Target volume per atom for TiRu3O8 (Immm): a scan over biaxial strain in the (001) plane

The target is a volume per atom of 10.67 Å³ for TiRu3O8 (Immm), with a tolerance of 0.02 Å³. The setting varied is the biaxial strain in the (001) plane. Each run uses PBE in CP2K 2026.2. Runs were possible only at the settings -0.8, 0, +0.8 and +1.6 %.

At 0 %, the calculation yields 10.81 Å³. The result so far is too high. It is known that stretching a crystal usually gives it more volume. The next run therefore uses -0.8 %. It gives 10.68 Å³. This value meets the target of 10.67 Å³ within the tolerance. The search is complete.